The goal is to find the biaxial strain in the (001) plane that brings the volume per atom of Ni3Pt (Cu3Au type) to 12.113 Å³, with a tolerance of 0.010 Å³. Each run is an MEAM calculation in LAMMPS 22 Jul 2025. You can only run the calculation at the following settings: 0, +0.75, +1.5 and +2.25 %.

Our first run is at 0 %. The result is 11.958 Å³. So far the value is too low. Since stretching a crystal usually gives it more volume, the next run uses +1.5 %, which gives 12.107 Å³. That meets the target of 12.113 Å³ within the tolerance, and the search ends.